Among 8 crystals that contain germanium, the one with a Young's modulus of 378.7 GPa, within 8.0 GPa, was sought by calculating one candidate after another with PET-OMAD-S in UPET.

The following table gathers the volume per atom of the candidates, taken from earlier calculations.

| candidate | structure | volume per atom (Å³) |
|---|---|---|
| Zr2TaGe2 | P4/mbm | 17.9 |
| ZrSiGe4Sn2 | Cm | 24.6 |
| Si4GePbN8 | R3m | 9.7 |
| CuGe2As3 | Cc | 21.8 |
| Ge3Sn3N8 | R3 | 13.1 |
| Si4GeSn2C5 | Cm | 13.5 |
| Li2CuGe | F-43m | 12.7 |
| WMoGe2 | P2_1 | 15.1 |

Since earlier results for crystals that contain germanium mostly pair a larger volume per atom with a lower Young's modulus, candidates were chosen with this in mind.

1. CuGe2As3 is taken first, and its Young's modulus comes to 81.8 GPa.
2. Being too low, the result leads to Si4GePbN8, a candidate with a smaller volume per atom of 9.7 Å³. Its calculation gives 378.6 GPa.

This is the crystal the search was looking for, so no further candidates were examined.